### Selection from crystals that contain oxygen for a given bulk modulus

Which of 12 crystals that contain oxygen has a bulk modulus of 180.77 GPa, within 4.00 GPa? Bulk modulus is calculated one candidate at a time with SevenNet-0 in SevenNet 0.13.0.

From earlier calculations, the candidates have the following formation energies.

```
candidate                  formation energy (eV/atom)
YTaSiGeO8 (I-4)                                 -2.67
Bi4IBr3O4 (Pm)                                  -1.08
TiSi2SnO8 (Pm)                                  -2.41
AlInO3 (R3m)                                    -2.30
AlGaCu2O4 (Imm2)                                -1.73
BaSr2Hf3O9 (P4/mmm)                             -3.41
CaRuO3 (cubic perovskite)                       -1.68
Sc2AlInO6 (R3)                                  -2.90
GaBi3O6 (R3)                                    -1.34
MgZrCdGeO6 (R3)                                 -2.24
SrPb3O4 (Pm-3m)                                 -1.43
ZrHfTiGeO8 (P2)                                 -2.87
```

In earlier results for crystals that contain oxygen, the bulk modulus is mostly lower when the formation energy is higher. This is used to pick candidates. CaRuO3 first: 172.68 GPa. The result is too low, so AlGaCu2O4 follows, its formation energy lower at -1.73 eV/atom. Result 161.62 GPa. Against the rule of thumb, AlGaCu2O4 lies further from the target. Formation energy is not the whole story. Continuing. Since the value is below the target, we turn to MgZrCdGeO6, with a lower formation energy of -2.24 eV/atom. It returns 164.67 GPa. The value lies below the target, and a candidate with a lower formation energy is taken: TiSi2SnO8 (-2.41 eV/atom), which gives 238.90 GPa. Linear estimate from the last two results: formation energy about -2.28 eV/atom. Closest remaining is AlInO3, at -2.30 eV/atom, giving 178.56 GPa. This crystal lies within tolerance of the target, and the search is complete.